This report covers a search for the biaxial strain in the (0001) plane that gives Zn3HgS4 (P3m1) a strain normal to the plane of -0.99 % within 0.10 %, based on PBEsol calculations in VASP 6.6.1. The available settings are limited to -2, -1, +1 and +2 %, and no runs are possible in between.

Run 1 at -2 %: 1.42 %. The result so far is too high, and a crystal that is stretched in a plane usually gets thinner across it. On that basis the search continues with -1 %, which returns 0.71 %. By a linear estimate the target lies at about +1.4 %. The nearest setting, +1 %, is run next and gives -0.69 %. The last step went the right way but not far enough. The next run, at +2 %, gives -1.37 %. Neither +1 % nor +2 % gives a result within tolerance, although the target of -0.99 % lies between them and no setting exists in between. The better of the two is +1 %, at -0.69 %. A linear estimate places the target at approximately +1.4 %.